The share of Zn replaced by Hg is varied until the band gap of ZnCd3S4 (Cm) equals 1.19 eV to within 0.03 eV. Each run is a calculation with PBEsol in VASP 6.6.1. The set of admissible settings is restricted to 0, 33.3, 66.7 and 100 %.

The search begins at 100 %, where the result is 0.60 eV. With the first run placed at the limit of the range and its value below the target, the choice of direction is fixed. The workflow proceeds to 66.7 %, for which the result is 0.80 eV.

A linear estimate based on the last two results places the target near 2 %. The run is made at the closest available setting, 0 %, and yields 1.19 eV. This result is within the tolerance, and the search ends after three runs.